Screening crystals of space group Pn-3m by volume per atom

Here the question is which of 12 crystals of space group Pn-3m reaches a volume per atom of 32.1 Å³, within 1.0 Å³. We answer it by calculating one candidate after another with PBE in the unnamed code.

The following table gives the known mean atomic mass of all candidates.

```
candidate	mean atomic mass (u)
Mg2C	20.2
NiGe2	68.0
Fe2Sb	77.8
CO2	14.7
Si2Se	45.0
Hg2Pb	202.8
Au2W	192.6
CsLi2	48.9
ReBi2	201.4
Ba2O	96.9
B2Te	49.7
Te2Se	111.4
```

The choice follows a trend from earlier results for crystals of space group Pn-3m: those with a higher mean atomic mass mostly have a larger volume per atom. A calculation for CO2, the first candidate, yields 6.0 Å³. That is too low, so the next candidate has a higher mean atomic mass: Fe2Sb, at 77.8 u. It gives 32.6 Å³. This crystal fits the target of 32.1 Å³, and the search concludes after two runs in total.